**Searching crystals of space group C222 that contain oxygen for a crystal with a wanted maximum zone-centre phonon frequency without LO shift**

Which of 11 crystals of space group C222 that contain oxygen has a maximum zone-centre phonon frequency without LO shift of 977 cm⁻¹, within 20 cm⁻¹? We calculate the maximum zone-centre phonon frequency without LO shift one candidate at a time with SevenNet-l3i5 in SevenNet.

We start from the mean nearest-neighbour distance of the candidates, as found in earlier calculations.

| candidate | mean nearest-neighbour distance (Å) |
|---|---|
| Hf2TiO6 | 1.88 |
| Zr2GeO6 | 1.85 |
| ZrHfNb2O8 | 2.06 |
| Ti3NbO8 | 1.97 |
| ZrTi2MoO8 | 2.00 |
| NbSi2O6 | 1.67 |
| Ge2CO6 | 1.55 |
| Sn2CO6 | 1.64 |
| Si2CO6 | 1.49 |
| Ti2GeO6 | 1.78 |
| TiC2O6 | 1.43 |

Since earlier results for crystals of space group C222 that contain oxygen mostly pair a larger mean nearest-neighbour distance with a lower maximum zone-centre phonon frequency without LO shift, we choose candidates accordingly.

The first candidate is NbSi2O6, with a maximum zone-centre phonon frequency without LO shift of 1098 cm⁻¹. The result is above the target. Next is Ti2GeO6, with a larger mean nearest-neighbour distance of 1.78 Å, giving 970 cm⁻¹. With this result the crystal meets the target of 977 cm⁻¹, and we stop after two runs.